Aim: among 12 crystals of space group Cm that contain nitrogen, find one with a longitudinal speed of sound of 5.9 km/s, within 0.3 km/s. Candidates are calculated one by one with r2SCAN in the unnamed plane-wave code. Listed below, the mean atomic mass of every candidate, known beforehand.

```
candidate    mean atomic mass (u)
Sc2AlIn3N6                     45
Sc2AlGaN4                      30
Sc3AlGaInN6                    36
ScInN2                         47
YSc4InN6                       39
B6AsN5                         17
W2P3N                          79
Sc3Ga2InN6                     39
AlGaInN3                       42
W2PN3                          73
B6PN5                          14
Al4GaInN6                      31
```

Earlier results for crystals of space group Cm that contain nitrogen show that a higher mean atomic mass mostly goes with a lower longitudinal speed of sound. This guides the choice of the next candidate.

First run on ScInN2: 6.3 km/s.

Since the value is above the target, W2PN3 follows, with its higher mean atomic mass of 73 u. It gives 6.9 km/s.

Contrary to the expected trend, W2PN3 ends up further from the target. The mean atomic mass does not account for everything. Since the value is above the target, W2P3N follows, with its higher mean atomic mass of 79 u. It gives 6.0 km/s.

This crystal meets the target within tolerance, found after three runs. End of search.